Among 8 crystals that contain gallium, a crystal with a band gap of 4.098 eV (tolerance 0.040 eV) is sought. Each candidate is calculated separately with PBE0@PBE in GPAW. Structural relaxation was performed separately, with r2SCAN+D3(BJ). The following table gives the mean atomic mass of every candidate, which is available in advance.

```
candidate,mean atomic mass (u)
Ga3In3TeSe5 (Cm),89.7
GaSe (P-6m2),74.3
Ga4In2SeS5 (Cm),62.3
Ga2SeS (R3m),62.6
Ga2SeS (P-6m2),62.6
GaBN2 (Pmm2),27.1
Ga5InTe6 (Cm),102.4
Ga2TeSe (Cm),86.5
```

Among crystals that contain gallium, a higher mean atomic mass has mostly gone with a smaller band gap in earlier results. The next candidate is chosen on this basis.

Run 1, Ga5InTe6: 1.545 eV. To raise the result, GaBN2 is chosen, whose mean atomic mass is lower (27.1 u). Its value is 4.109 eV. The value lies within the tolerance around the target of 4.098 eV, so this crystal is the one sought.